This search asks which of 11 crystals of space group Pm reaches a mean nearest-neighbour distance of 2.278 Å, with a tolerance of 0.030 Å. The calculations use MACE-MPA-0 in MACE 0.3.16 and treat the candidates one by one. To guide the search, we use the mean atomic mass, which is already known for every candidate and is listed in the following table.

```
candidate      mean atomic mass (u)
NiPdIr2SiGe3                  99.44
TiSi2SnO8                     29.23
Zr2HfTiSi4                    65.14
Fe3Ni3AsP2                    53.39
PdIr3SiGe3                   116.13
Al4AsPN2                      30.23
ZrSiGeN4                      35.42
HfTiNbWO8                     52.59
MgCdCu4Si2Se8                 67.43
Si5PbN8                       32.83
MgBe3O4                       14.42
```

To choose among the candidates, we rely on earlier results for crystals of space group Pm. In those, a higher mean atomic mass has mostly been accompanied by a larger mean nearest-neighbour distance.

The first candidate is ZrSiGeN4, and the calculation gives a mean nearest-neighbour distance of 1.826 Å. The result is too low. Following our rule, we turn to MgCdCu4Si2Se8, which has a higher mean atomic mass of 67.43 u, and obtain 2.390 Å. Estimate by straight line: mean atomic mass ≈ 61.07 u. Next Zr2HfTiSi4 (65.14 u): 2.549 Å. For Zr2HfTiSi4 the rule of thumb fails, since the value moved away from the target. We keep in mind that the mean atomic mass is not all that counts and continue. To bring the value down toward the target, we pick a crystal with a lower mean atomic mass, namely HfTiNbWO8 with 52.59 u. It yields 2.027 Å. From a linear estimate based on the last two results, the target lies at a mean atomic mass of about 58.62 u. Among those left, Fe3Ni3AsP2 is nearest (53.39 u) and gives 2.279 Å. That is close enough to 2.278 Å, which makes this crystal the one we wanted. We needed five runs to find it.